Which pressure gives the target lattice parameter c for InAuTeSe (P3m1)

The target was a lattice parameter c of 7.0570 Å for InAuTeSe (P3m1), with a tolerance of 0.0100 Å, and the setting to find was the pressure. All runs used SevenNet-l3i5 in SevenNet 0.13.0. Runs were possible at 0, 2, 4 and 6 GPa and at no other settings.

I started at 0 GPa, which gave 7.2348 Å.

With the result too high, I used the fact that pressure usually shortens the lattice parameters to pick the side of the next step. 4 GPa gave 7.0576 Å.

That was within the tolerance of the target, so the search stopped there.